The task: find the biaxial strain in the (0001) plane at which BaZrB2O6 (R-3) has a band gap of 4.71 eV, within 0.04 eV. We calculate with PBEsol in GPAW. We treat the settings as a discrete list: -2, -1, 0, +1 and +2 %. A run at any value outside this list is not possible.

We start with 0 % and obtain 4.32 eV.

Too low. With only one run we lack a direction, so we calculate at +1 % and find 4.12 eV.

A straight line through the last two runs reaches the target at about -1.9 %. The nearest available setting is -2 %, which gives 4.69 eV.

We are now within the tolerance, so no further run is needed. The search takes three runs in total.